The task is to find the strain along [0001] under uniaxial stress that brings the minimum optical phonon frequency of Cu (hcp) to 106.56 cm⁻¹, within 0.80 cm⁻¹. Calculations with EAM in LAMMPS 22 Jul 2025 answer it. At present the workflow accepts just the settings -1.6, -0.8, 0, +0.8 and +1.6 %.

We start at 0 % and get 112.37 cm⁻¹. We are above the target, but one result cannot show the direction. A second run at +0.8 % gives 108.10 cm⁻¹.

Still short of the target, we push further to +1.6 %, which gives 104.30 cm⁻¹. Between +0.8 % and +1.6 %, which sit next to each other among the available settings, the result crosses 106.56 cm⁻¹ without either run landing within the tolerance. The search reports +0.8 % as the closest, at 108.10 cm⁻¹. Linear interpolation gives about +1.12 %.